# Target effective electron mass among crystals that contain gallium

The search covers 10 crystals that contain gallium, with a target effective electron mass of 0.42 mₑ and a tolerance of 0.02 mₑ. The effective electron mass of one candidate at a time is calculated with PBE in VASP.

Earlier calculations give the following values of minimum direct gap for the candidates.

| candidate | structure | minimum direct gap (eV) |
|---|---|---|
| Ga2Tl2Te3Se | Fmm2 | 0.5 |
| Ga3InN4 | Cm | 0.9 |
| Ga3AsP2 | P3m1 | 0.9 |
| MgAlGaO4 | R3m | 2.8 |
| Al3Ga2Sb3As2 | Cm | 0.4 |
| GaB2PN2 | P3m1 | 1.1 |
| Al2GaSb3 | P3m1 | 0.4 |
| AlGa2P3O12 | C2 | 4.7 |
| Al3Ga2As3P2 | Cm | 1.5 |
| Sc3Al3Ga2N8 | Cm | 1.6 |

The choice of candidates follows a trend seen in earlier results for crystals that contain gallium, where a larger minimum direct gap mostly goes with a larger effective electron mass.

The search starts with Al2GaSb3, which gives 0.03 mₑ.

The result is too low. The next candidate, Sc3Al3Ga2N8, has a larger minimum direct gap (1.6 eV) and gives 0.72 mₑ.

A straight line through the last two results puts the target at a minimum direct gap of about 1.1 eV. Of the remaining candidates, GaB2PN2 comes nearest (1.1 eV) and gives 0.42 mₑ.

The search ends here, since this crystal meets the target within the tolerance.